Adjustment of the mean nearest-neighbour distance of Cu2SiP2 (Pmmm) through the pressure

The question addressed here is which pressure yields a mean nearest-neighbour distance of 2.3047 Å for Cu2SiP2 (Pmmm), within 0.0030 Å. It is answered by PBE calculations in the unnamed code. Runs can be carried out at 0, 5, 10 and 20 GPa and at no other settings.

A first run at 10 GPa gives 2.3147 Å. It is known that pressure usually brings the atoms closer together. With the value so far too high, 20 GPa was therefore calculated next, giving 2.3060 Å. This is within the tolerance of the target, 2.3047 Å, and the search was ended after two runs.